Target: a band gap of 3.49 eV, within 0.20 eV, among 14 crystals of three elements. Candidates are computed in turn with HSEsol in VASP. The geometries used here were relaxed with PBEsol beforehand. Known mean atomic mass of the candidates:

| candidate | structure | mean atomic mass (u) |
|---|---|---|
| Cd8Se5S3 | P2/m | 86.89 |
| Pb2TeS | C2/m | 143.51 |
| TiWAs2 | Imm2 | 95.39 |
| CaTiO3 | cubic perovskite | 27.19 |
| Ga3As2P | P3m1 | 65.00 |
| InAlN2 | P4/mmm | 42.45 |
| Ce3InO | Pm-3m | 110.24 |
| NaSnSb | P4/nmm | 87.82 |
| Rb2MnF6 | Fm-3m | 37.76 |
| Mg3Te2Se | P3m1 | 67.85 |
| GaIn3As4 | P-4m2 | 89.23 |
| ScTaO4 | P-1 | 48.32 |
| MgZnO2 | Pm | 30.42 |
| LiCrS2 | C2/m | 30.76 |

Earlier results for crystals of three elements show that a higher mean atomic mass mostly goes with a smaller band gap, which guides the choice.

1. The first candidate, InAlN2, gives 2.42 eV.
2. Since the result falls short of the target, the next candidate is chosen with a lower mean atomic mass. This is CaTiO3, with a mean atomic mass of 27.19 u, and its calculation yields 3.29 eV.

This crystal is the one the search was looking for.